To find which of 9 crystals that contain caesium reaches a Debye temperature of 138.29 K within 3.00 K, calculations with PBEsol in GPAW are made candidate by candidate. For each candidate, earlier calculations give the mean nearest-neighbour distance shown in the table.

| candidate | structure | mean nearest-neighbour distance (Å) |
|---|---|---|
| CsRbAgSbCl6 | F-43m | 2.850 |
| CsCl | CsCl type | 3.519 |
| CsCl | rock salt | 3.446 |
| Cs2GaAgF6 | Fm-3m | 2.226 |
| Cs3AgGe4 | Pmmn | 2.944 |
| CsBi | P4/mmm | 3.527 |
| Cs2PtS2 | Immm | 2.812 |
| CsCaF3 | cubic perovskite | 2.434 |
| CsSnCl3 | cubic perovskite | 2.975 |

Earlier results for crystals that contain caesium show that those with a larger mean nearest-neighbour distance mostly have a lower Debye temperature, which guides the choice among these candidates. First comes Cs2GaAgF6, with a Debye temperature of 214.44 K. Since the result is too high, the next candidate has a larger mean nearest-neighbour distance. This is Cs2PtS2, at 2.812 Å, and it gives 183.41 K. That is too high, so a crystal with a larger mean nearest-neighbour distance comes next: CsSnCl3, whose mean nearest-neighbour distance is 2.975 Å. It gives 181.05 K. Next, because the value is too high, comes CsCl (rock salt), whose mean nearest-neighbour distance of 3.446 Å is larger. Its result is 135.66 K. Since this is within the tolerance of the target value, this crystal is the one that was looked for, found after four runs.